I looked for the biaxial strain in the (0001) plane at which Ta3AlC2 (P6_3/mmc) has a volume per atom of 13.44 Å³, allowing 0.03 Å³ either way, and used r2SCAN in VASP 6.6.1 for every run. The settings are limited to 0, +1.2, +2.4 and +3.6 %, so any run has to use one of them.

The first run, at 0 %, gave 13.24 Å³. The current value is too low. Stretching a crystal usually gives it more volume, so I chose +1.2 % as the next setting. It gave 13.44 Å³. Since this lies within the tolerance, no further runs were needed. The search took two runs in total.